Calculations with GPAW at the PBE+D3(BJ) level were used to find the biaxial strain in the (0001) plane for which the minimum direct gap of WMoSeS3 (P3m1) lies within 0.03 eV of 1.19 eV. I could run the calculations only at the following settings: -2, -1, 0, +1 and +2 %.

The starting point was 0 %, where the value came out as 0.99 eV. Too low a value and no indication of direction led to a second run, at -1 %, which yielded 1.12 eV.

A straight line through the last two runs reaches the target at about -1.5 %. The nearest available setting is -2 %, and it gave 1.27 eV. This search found no suitable setting. For the neighbouring settings -2 % and -1 %, the results lie on either side of 1.19 eV, each outside the tolerance. I take -1 %, at 1.12 eV, as the closest, and linear interpolation suggests about -1.5 %.